For CoNi4Cu5 (P-6m2), we search for the biaxial strain in the (0001) plane that yields a maximum atomic spin moment of 1.48 μB within 0.01 μB, running PBEsol calculations in VASP. We restrict the runs to -3, -1.5, 0 and +1.5 %, and no intermediate settings are computed.

The search starts at 0 %, where the result is 1.60 μB.

The first value is too high, but the way down is not yet clear. A run at +1.5 % gives 1.64 μB.

The last step goes the wrong way, so the next run lies on the other side, at −1.5 %, and gives 1.54 μB.

A linear estimate places the target at about −3.3 %. Taking the nearest available setting, −3 %, we obtain 1.48 μB.

This meets the target of 1.48 μB within the tolerance, so no further runs are needed.

The runs discussed above appear in order in the following table.

| strain (%) | max. spin moment of an atom (μB) |
|---|---|
| 0 | 1.60 |
| 1.5 | 1.64 |
| −1.5 | 1.54 |
| −3 | 1.48 |